In this example we search among 8 crystals of space group R3m. The goal is a shear modulus of 15.9 GPa, within 0.9 GPa. We run PET-MAD-S 1.6 calculations in UPET 0.3.1, one candidate after another.

Here is a table of the mean nearest-neighbour distance for all candidates. The values come from earlier calculations.

```
candidate    mean nearest-neighbour distance (Å)
AlIn4P5                                   2.4946
Ge2BiSb3Te8                               3.0085
Al8Bi4AsP3                                2.4893
Al7InP8                                   2.3771
AlGa4As4N                                 2.2922
NaAgIBr                                   2.9692
HfZnP2                                    2.4264
CsKICl                                    3.3793
```

For crystals of space group R3m, a larger mean nearest-neighbour distance mostly goes with a lower shear modulus. Earlier results show this. It helps us pick the next candidate.

The first candidate is CsKICl. Its shear modulus comes out as 6.8 GPa. The result is below what we want. We turn to NaAgIBr, which has a smaller mean nearest-neighbour distance of 2.9692 Å. Its calculation gives 9.4 GPa. The target is higher than this. We move to a crystal with a smaller mean nearest-neighbour distance. That is AlIn4P5, at 2.4946 Å. The result is 32.6 GPa. After three runs, the search has not found the crystal it was looking for. The search rule and the results so far both point to a mean nearest-neighbour distance between 2.4946 Å and 2.9692 Å. We checked the remaining candidates against this range. None of them falls inside it. For comparison, the closest result was 9.4 GPa, for NaAgIBr.